Which of 11 films that contain silicon has a work function of 3.8 eV, within 0.1 eV? We calculate the work function with r2SCAN in VASP, one candidate at a time.

The table below gives the mean nearest-neighbour distance for each candidate, taken from earlier calculations.

| candidate | crystal structure | film | mean nearest-neighbour distance (Å) |
|---|---|---|---|
| NbSi3C4(11-20) | R3m | 7.8 Å | 1.86 |
| NbWSi2Ge2(100) | C2/m | 4.1 Å | 2.53 |
| NbWSi4(100) | Cmmm | 6.9 Å | 2.56 |
| CaSi2(11-20) | R-3m | 9.5 Å | 2.57 |
| Si3C(11-20) | P3m1 | 10.1 Å | 1.99 |
| IrSi2(111) | fluorite | 13.1 Å | 2.43 |
| YRu2Si2(100) | I4/mmm | 8.3 Å | 2.50 |
| CrSi2(0001) | P6_422 | 8.4 Å | 2.39 |
| CoNi2Si6(100) | I4/mmm | 3.8 Å | 2.28 |
| Hf2Ni3Si4(110) | Cmce | 9.6 Å | 2.37 |
| Mg2Cu3Si(10-10) | P6_3/mmc | 12.9 Å | 2.53 |

Among films that contain silicon, a larger mean nearest-neighbour distance usually goes with a smaller work function, according to earlier results. This helps us decide which candidate to try next.

Starting with YRu2Si2(100), we find a work function of 4.4 eV. Too high. The next candidate should have a larger mean nearest-neighbour distance, so we pick CaSi2(11-20), with 2.57 Å, and get 3.7 eV. This is the crystal we were looking for.